**Finding the biaxial strain in the (111) plane that gives RbF (rock salt) a set band gap**

The biaxial strain in the (111) plane is sought at which the band gap of RbF (rock salt) comes to 7.57 eV (tolerance 0.01 eV). Method: HSE06 in PySCF. Each structure was first relaxed with PBEsol. Only the settings 0, +0.8, +1.6 and +2.4 % are available for runs.

Start at 0 %, which gives 7.63 eV.

Since the first run, at an end setting, already gave a value that is too high, only one side is left. Next: +0.8 %, giving 7.60 eV.

A linear estimate puts the target at about +1.60 %, so +1.6 % is next and gives 7.57 eV.

This matches 7.57 eV within the tolerance. The search ends after three runs.